There are 11 crystals that contain strontium to choose from. The target is a formation energy of -2.345 eV/atom, with a tolerance of 0.050 eV/atom. The candidates are calculated one after another with r2SCAN+D4 in the unnamed plane-wave code.

Earlier calculations give the volume per atom for every candidate. We collect them in the following table.

| candidate | volume per atom (Å³) |
|---|---|
| SrCd2O3 (Immm) | 14.79 |
| SrZn2O3 (Immm) | 12.20 |
| Sr2NF (Fd-3m) | 18.69 |
| Ba2Sr2P2O (I4/mmm) | 28.29 |
| Sr2As (I4/mmm) | 32.42 |
| BaSrO4 (Cmmm) | 15.24 |
| SrBi2O6 (P-31m) | 15.84 |
| Sr3Al2O6 (I4/mmm) | 12.80 |
| SrSi2 (P4_332) | 23.07 |
| BaSrCu2S2F2 (P4mm) | 17.67 |
| Sr3SiO (Pnma) | 25.47 |

Earlier results for crystals that contain strontium show a trend. Those with a larger volume per atom mostly have a higher formation energy. We use this to guide the choice.

1. For the first run, I chose Sr2As. Its calculated formation energy is -1.043 eV/atom.
2. The value lies above the target. A crystal with a smaller volume per atom is therefore next. This is BaSrCu2S2F2, at 17.67 Å³. The result is -2.326 eV/atom.

The result lies within the tolerance. This crystal is the answer, found after two runs.